Crystals of space group P3m1 that contain carbon: selection by bulk modulus

Among 9 crystals of space group P3m1 that contain carbon, we look for one with a bulk modulus of 122.9 GPa ± 8.0 GPa. Candidates are calculated one by one with MACE-MPA-0 in MACE. Known formation energies of the candidates, from earlier calculations:

| candidate | formation energy (eV/atom) |
|---|---|
| ZnSiCS | −0.1124 |
| Si7PbC8 | 0.0129 |
| MoSi4C5 | −0.1085 |
| TiNbWC3 | −0.4772 |
| TaV4CN4 | −0.7940 |
| TaNb3SiC3 | −0.5781 |
| TiTaNbC3 | −0.7261 |
| Ta4SnPbC4 | 0.1492 |
| Ta4GeSnC4 | 0.0957 |

Guide: among crystals of space group P3m1 that contain carbon, earlier results link a higher formation energy with a lower bulk modulus in most cases.

For TaNb3SiC3, the first candidate, the bulk modulus is 258.4 GPa. Too high, so next a crystal with a higher formation energy: Ta4GeSnC4, at 0.0957 eV/atom. It gives 127.3 GPa. With this result the target 122.9 GPa is met, and this crystal is the answer.